Locating the biaxial strain in the (001) plane at which SeO2 (Pmc2_1) reaches a set band gap

We search for the biaxial strain in the (001) plane that brings the band gap of SeO2 (Pmc2_1) to 3.532 eV, allowing 0.010 eV, using PBE+D3(BJ) in Quantum ESPRESSO. Only the settings -1, 0, +1 and +2 % can be computed, and the search is restricted to them.

At -1 %, the first result is 3.617 eV.

Run one was made at the edge of the available settings. Its value was too high, which leaves settings on one side only. Setting +1 % comes next and gives 3.433 eV.

Drawing a straight line through the last two points gives about -0.1 %. The nearest setting we can use, 0 %, yields 3.527 eV.

At 0 % the result, 3.527 eV, is close enough to 3.532 eV. That ends the search after three runs.